The task is to find the biaxial strain in the (0001) plane at which Al2O3 (R-3c) has a minimum direct gap of 6.617 eV, within 0.020 eV. I use LDA in SIESTA for the calculations. Before these calculations, I relaxed the crystal structures with a different method, PBEsol. Runs are available at -3, -2, -1 and 0 % and at no other setting.

The first calculation is at 0 %. It gives 6.121 eV. Too low on the first run, at a setting that cannot be pushed further: so the remaining candidates all lie on one side. The next run uses -2 % and gives 6.471 eV.

By a straight line through the two most recent points, the target lies at about -2.8 %. At -3 %, the closest setting I can use, I get 6.619 eV. Close enough: the search finishes here, after three runs in total.